Identifying a crystal of specified band gap among crystals that contain lanthanum

Calculations with r2SCAN, performed in the unnamed plane-wave code for one candidate at a time, are used to find which of 11 crystals that contain lanthanum has a band gap of 4.91 eV to within 0.10 eV.

The candidates and their mean nearest-neighbour distance, as known from earlier calculations, are given in the table below.

| candidate | structure | mean nearest-neighbour distance (Å) |
|---|---|---|
| La2MgMnO6 | R-3 | 2.0164 |
| LaZnSi | P6_3/mmc | 2.7107 |
| NaLiLa2Ti4O12 | I4/mmm | 2.0793 |
| LaScTa2Se8 | Cm | 2.5278 |
| LaY3O6 | Cm | 2.2652 |
| SrLa2O4 | Cmcm | 2.4150 |
| La2SiGeO7 | Cm | 1.8095 |
| La2Sc2Ga2InN7 | Imm2 | 2.2121 |
| La2Y2Al2O9 | P3m1 | 2.1415 |
| LaYNb2O8 | C2 | 1.9631 |
| LaAgPbTeO6 | F-43m | 2.1502 |

Since earlier results for crystals that contain lanthanum show a smaller band gap mostly where the mean nearest-neighbour distance is larger, the candidates are chosen with this in view. The first calculation, for LaYNb2O8, gives 4.18 eV. This is too low, so a crystal with a smaller mean nearest-neighbour distance is taken next. The choice is La2SiGeO7, with a mean nearest-neighbour distance of 1.8095 Å, and it gives 4.91 eV. The calculation for La2SiGeO7 gives 4.91 eV, which meets the target. The search thus ends after two runs.